Among 13 crystals that contain arsenic, a crystal with a longitudinal speed of sound of 4.3 km/s, within 0.1 km/s, was sought. Candidates were calculated one after another with r2SCAN in the unnamed plane-wave code. Values of the mean nearest-neighbour distance for all candidates came from earlier calculations and are shown below.

\begin{tabular}{lr}
\hline
candidate & mean nearest-neighbour distance (Å) \\
\hline
RuAs2 (Pnnm) & 2.457 \\
AlIn3As3N (P3m1) & 2.404 \\
Ga6SbAs2P3 (C2) & 2.412 \\
RbSr2AsBr2 (P-6m2) & 3.249 \\
Li4Zn4As3P (P-43m) & 2.514 \\
AlB2SbAsP (Cm) & 2.151 \\
Mo2AsN (P-6m2) & 2.295 \\
Al2In2BiAs3 (Pm) & 2.536 \\
Sc6AsN5 (P31m) & 2.133 \\
GaIn3Sb2As2 (Fmm2) & 2.606 \\
GaIn2As2P (P3m1) & 2.514 \\
Al2AsP (P3m1) & 2.400 \\
Al2In2As3P (Pm) & 2.473 \\
\hline
\end{tabular}

Among crystals that contain arsenic, earlier results had shown that a larger mean nearest-neighbour distance was mostly accompanied by a lower longitudinal speed of sound. I used this to choose the next candidate.

The calculation for RbSr2AsBr2, the first candidate, gave 3.4 km/s. This was too low, so a crystal with a smaller mean nearest-neighbour distance was tried next: GaIn3Sb2As2, with a mean nearest-neighbour distance of 2.606 Å. It gave 4.0 km/s. Based on a linear estimate from the last two results, the target corresponded to a mean nearest-neighbour distance of about 2.284 Å. Next came Mo2AsN, the nearest remaining candidate (2.295 Å), which gave 6.9 km/s. From the last two results, a straight line suggested a mean nearest-neighbour distance of about 2.574 Å. Among those left, Al2In2BiAs3 was nearest at 2.536 Å, and its result was 4.3 km/s. This crystal therefore matched the target of 4.3 km/s, and the search was complete after four runs.